Searching crystals of space group Pm-3m for a target density

The search covers 10 crystals of space group Pm-3m and looks for a density of 6.90 g/cm³ ± 0.20 g/cm³. Each candidate gets its own SCAN calculation in VASP. The table gives the known mean atomic mass of each candidate.

```
candidate	mean atomic mass (u)
YB6	22
Ca4Te3S	72
Ca3SbCl3	50
Sr4Te3S	96
Sb	122
ZrRu3C	81
Ba4Te3S	121
ScRh3B	73
MgPb3Se4	120
ScCd3C	79
```

In crystals of space group Pm-3m, a higher mean atomic mass usually comes with a higher density, according to earlier results. The search relies on this.

The search begins with Ca3SbCl3, whose density is 2.77 g/cm³.

The result stays under the target. The next candidate, Sr4Te3S, has a higher mean atomic mass (96 u) and gives 4.49 g/cm³.

Since the value is too low, we choose Ba4Te3S, whose mean atomic mass is higher at 121 u. Its result is 4.83 g/cm³.

That is too low, so the next candidate has a higher mean atomic mass: Sb, at 122 u. It gives 6.93 g/cm³.

This is the crystal sought. The search takes four runs in all.